The task is to find the pressure at which MgZnPI (P3m1) has a band gap of 1.19 eV, to within 0.02 eV. The band gap is calculated with PBE+D3 in SIESTA 5.4.2. We are restricted to runs at 0, 2, 4 and 8 GPa.

A first run is made at 2 GPa, and it gives 1.06 eV.

The first result falls short of the target. A second point is needed to see the direction, so we calculate at 4 GPa and get 1.19 eV. Since this value lies within the tolerance, no further run is needed.